For LuNbO4 (P-4m2), the band gap should come to 1.662 eV, within 0.007 eV. Calculations with r2SCAN in GPAW 26.7.0 determine the pressure needed. Calculations are available only at the following settings: 0, 4, 8, 12 and 16 GPa.

The first run, at 0 GPa, gives 1.770 eV.

Starting at an extreme setting gave a value above the target. The remaining candidates therefore all lie on one side, and 4 GPa is tried next. The result is 1.732 eV.

The last two runs, joined by a straight line, point to about 11.4 GPa. The run at 12 GPa, the nearest setting, gives 1.665 eV.

The search is complete, since the result now meets the target of 1.662 eV within the tolerance. It used three runs.